## Finding the biaxial strain in the (110) plane that gives ZnGeP2 (I-42d) a target maximum zone-centre phonon frequency without LO shift

Using PBEsol as run in the unnamed plane-wave code, calculations are performed for ZnGeP2 (I-42d) at several values of the biaxial strain in the (110) plane until its maximum zone-centre phonon frequency without LO shift lies within 0.80 cm⁻¹ of 381.18 cm⁻¹. It should be kept in mind that the runs are restricted to the settings -1, -0.5, 0, +0.5 and +1 %.

The search begins at 0 %, where the result is 386.45 cm⁻¹. The value lies above the target. Since one run alone does not indicate the direction to take, a second calculation is done at +1 %, which gives 378.85 cm⁻¹.

Drawing a straight line through the last two runs places the target near +0.69 %. The closest setting that can be used is +0.5 %, and there the result is 382.67 cm⁻¹. Between the neighbouring settings +0.5 % and +1 %, the result passes through the target of 381.18 cm⁻¹, but neither setting itself lies within the tolerance. A straight line between their results suggests the target would be reached at about +0.70 %. The closest actual result is that of +0.5 %, namely 382.67 cm⁻¹.